## Finding the biaxial strain in the (001) plane that gives TaAlO4 (C2/c) a chosen density

At which biaxial strain in the (001) plane does the density of TaAlO4 (C2/c) reach 7.705 g/cm³, to within 0.004 g/cm³? Calculations with SevenNet-0 in SevenNet 0.13.0 answer this. Runs are possible only at 0, +0.75, +1.5 and +2.25 %.

The first run, at 0 %, gives 7.808 g/cm³. So far the result is too high. It is known that stretching a crystal usually lowers its density. The search therefore moves to +0.75 %, which gives 7.755 g/cm³. The last two runs, joined by a straight line, point to about +1.46 %. The run is made at +1.5 %, the nearest setting, and gives 7.706 g/cm³. This is close enough, and the search ends.